We look for the biaxial strain in the (001) plane at which KSrHfBiO6 (F-43m) has a density of 6.96 g/cm³, within 0.01 g/cm³, and run PBEsol calculations in VASP 6.6.1 to find it. We can run the calculations only at 0, +0.75, +1.5 and +2.25 %.

The first run, at 0 %, gives 7.21 g/cm³. With the value too high, we turn to +0.75 %, because stretching a crystal usually lowers its density. This run gives 7.12 g/cm³. The linear estimate from the last two runs points to about +2.08 %, so we run the nearest setting, +2.25 %, and get 6.95 g/cm³. That is within the tolerance, so no further runs are needed.

Here are all of these runs in one table, in the order we ran them.

```json
[
  {"strain (%)": 0, "density (g/cm³)": 7.21},
  {"strain (%)": 0.75, "density (g/cm³)": 7.12},
  {"strain (%)": 2.25, "density (g/cm³)": 6.95}
]
```